## Determination of the pressure that sets the lattice parameter b of H4SeC7 (Pbca)

To find the pressure giving H4SeC7 (Pbca) a lattice parameter b of 8.37 Å (tolerance 0.03 Å), a series of r2SCAN+rVV10 calculations was run in the unnamed plane-wave code. Only the settings 0, 1, 2 and 4 GPa can be run.

A first calculation at 2 GPa yields 8.59 Å. The current result is too high. Since pressure usually shortens the lattice parameters, the next run uses 4 GPa, on the side this indicates. It gives 8.38 Å. The deviation from the target is within the tolerance, which ends the search.